Volume per atom of HfMoSe5 (I4mm) as a function of pressure, and where it meets the target

For HfMoSe5 (I4mm), the aim is to find the pressure at which the volume per atom becomes 40.2 Å³, within 0.2 Å³. This was done with PET-OMat-S, using UPET. I should say that runs are possible at 0, 1, 2 and 3 GPa and at nothing in between.

The first setting tried was 0 GPa, and it gave 40.8 Å³. Up to now the value is too high. It is known that pressure lowers the volume per atom. Following that, the search moves on to 2 GPa, where the result is 38.6 Å³. A linear estimate from the last two runs gives about 0.5 GPa. The next run was therefore at 1 GPa, the nearest available setting, with a result of 39.8 Å³. The two neighbouring settings 0 GPa and 1 GPa give results on either side of 40.2 Å³, and neither is within the tolerance. The better of them is 1 GPa, with 39.8 Å³. A straight line between the two results meets the target at about 0.6 GPa, which falls between the available settings.